## Screening of crystals of three elements for a target minimum direct gap

A minimum direct gap of 1.80 eV, within 0.10 eV, is the target for a search among 11 crystals of three elements. Each candidate is calculated in turn with r2SCAN+rVV10 in VASP 6.6.1. The calculations were performed on structures relaxed in advance with PBEsol. The mean atomic mass is already known for each candidate and is listed below.

```
candidate         mean atomic mass (u)
Zr4HfO10 (R-3m)                   46.9
Sc5Al2N7 (C2/m)                   26.9
HfSnTe4 (I-4)                    134.6
SrCd2P2 (P-3m1)                   74.9
InTlI2 (P4/mmm)                  143.2
Cd4Te3Se (Pm)                    113.9
Li2GeS3 (Cc)                      30.4
Si3SnO8 (Immm)                    27.6
LiMgN (P4_2/mmc)                  15.1
KCdSb (P6_3mc)                    91.1
Hf2SiN4 (Imma)                    63.0
```

A trend is known from earlier results for crystals of three elements: a higher mean atomic mass mostly goes with a smaller minimum direct gap. It is applied here to guide the choice. The first candidate is KCdSb, with a calculated minimum direct gap of 0.32 eV. A lower mean atomic mass is sought because the last value is too low. The candidate Zr4HfO10 (46.9 u) is taken and gives 4.27 eV. From a straight line through the two most recent points, a mean atomic mass of about 74.5 u is expected to meet the target. Among those left, SrCd2P2 (74.9 u) is nearest, and its result is 1.32 eV. By linear estimate, the target corresponds to a mean atomic mass of about 70.3 u. The next candidate is therefore Hf2SiN4, whose mean atomic mass is 63.0 u. It gives 1.79 eV. This is the crystal that was looked for. The search is concluded after four runs.